Hunting for a particular minimum optical phonon frequency among crystals with the antifluorite structure

The task is to find, among 12 crystals with the antifluorite structure, one with a minimum optical phonon frequency of 118 cm⁻¹, give or take 6 cm⁻¹. Candidates are calculated one by one with PET-OMAD-S in UPET. The volume per atom of every candidate is known from earlier calculations and is listed here.

```
candidate,volume per atom (Å³)
K2Pt,34.88
Ca2Si,29.64
Mg2Sb,27.13
Be2Si,12.15
Al2Pt,17.07
K2Se,36.76
Li2Te,22.34
K2S,32.88
In2Au,23.30
Mg2Si,21.06
K2Te,44.17
Cd2Si,21.47
```

Previous results for crystals with the antifluorite structure suggest a useful rule: where the volume per atom is larger, the minimum optical phonon frequency is mostly lower. The search makes use of this.

1. First up is K2Te: its minimum optical phonon frequency comes out at 103 cm⁻¹.
2. Too low, so we turn to a smaller volume per atom, choosing K2Se (36.76 Å³), which gives 116 cm⁻¹.

With that result, the search has found its crystal, after two runs.